For ZnAu (CsCl type), the task is to tune the pressure until the mean nearest-neighbour distance is 2.68 Å to within 0.01 Å. The calculations were done with PBE in Quantum ESPRESSO 7.5. Runs are limited to 0, 4, 8 and 12 GPa, and no other settings are available.

I started at 0 GPa and got 2.76 Å. As the value is too high and pressure usually brings the atoms closer together, the search shifts to 4 GPa. That run gave 2.73 Å. A straight-line fit to the last two runs points to about 10.7 GPa. The nearest setting is 12 GPa, with a result of 2.68 Å. That sits within the tolerance of the target, so no further runs are needed. Total: three runs.

All of the runs mentioned so far are collected here, oldest first:

| pressure (GPa) | mean nearest-neighbour distance (Å) |
|---|---|
| 0 | 2.76 |
| 4 | 2.73 |
| 12 | 2.68 |